# Which of the crystals of space group Cm that contain sulfur has the wanted band gap

The target is a band gap of 2.7 eV, within 0.1 eV. There are 11 crystals of space group Cm that contain sulfur to choose from. Candidates are calculated one by one, using PBEsol in the unnamed plane-wave code. The mean atomic mass is already available for all candidates. The table gives it.

| candidate | mean atomic mass (u) |
|---|---|
| Zn5Se2S3 | 58 |
| CaCu2SiSeS3 | 46 |
| Ge3Sn3Te3SeS2 | 92 |
| Hg5Se2S3 | 126 |
| Cd5Se2S3 | 82 |
| Mg2ZnHgTe3S | 91 |
| Mg2TeS | 52 |
| Mg5Se2S3 | 38 |
| MgZn4S2O3 | 40 |
| Zn2AlAgS3O | 47 |
| NaLi2TaSe3S | 61 |

Among crystals of space group Cm that contain sulfur, a higher mean atomic mass mostly goes with a smaller band gap. Earlier results show this. We use it to pick the next candidate. The search begins with Ge3Sn3Te3SeS2. The band gap is 0.2 eV. That is too low. So the next crystal should have a lower mean atomic mass. The choice is Mg5Se2S3, with a mean atomic mass of 38 u. It gives 2.7 eV. This crystal meets the target of 2.7 eV. The search is complete.